**Search over biaxial strain in the (001) plane for a target density of VMo3Si4Ge4 (Imm2)**

We look for the biaxial strain in the (001) plane that brings the density of VMo3Si4Ge4 (Imm2) to 7.018 g/cm³, to within 0.020 g/cm³, with PBE calculations run in VASP. Runs can be done only at -1.2, 0, +1.2 and +2.4 %.

The run at 0 % comes first and returns 7.162 g/cm³. The value so far is too high. Since stretching a crystal usually lowers its density, the next setting is +1.2 %, which gives 7.029 g/cm³. That meets the target 7.018 g/cm³ within the tolerance. Search complete after two runs.